At which biaxial strain in the (001) plane does the volume per atom of LaScSi2O7 (C2) come to 13.09 Å³, within 0.02 Å³? Calculations with PBE in VASP answer this. Runs are available only at the following settings: -3, -2, -1 and 0 %.

Starting at -1 %, the calculation gives 12.96 Å³. Value so far: too low. Known behaviour: stretching a crystal usually gives it more volume. Next setting: 0 %, result 13.08 Å³. This is within tolerance of the target, and the search ends.